Finding the share of Ti replaced by Sn at which HfTi3O8 (P3m1) has the desired volume per atom

The aim is to find the share of Ti replaced by Sn at which the volume per atom of HfTi3O8 (P3m1) comes to 27.22 Å³, within 0.20 Å³. Calculations with PBE in ABINIT are used for this. The available settings are limited to 0, 33.3, 66.7 and 100 %, and no runs can be made at other values.

A first run is made at 100 %. It gives 29.66 Å³. Since the first run was made at an extreme setting and returned a value that was too high, the search can continue in one direction only. The next run used 66.7 % and gave 28.47 Å³. By a linear estimate from the last two runs, the target lies near 32 %. The closest available setting, 33.3 %, gives 27.21 Å³. Since this is within the tolerance, the search is closed, having taken three runs in total.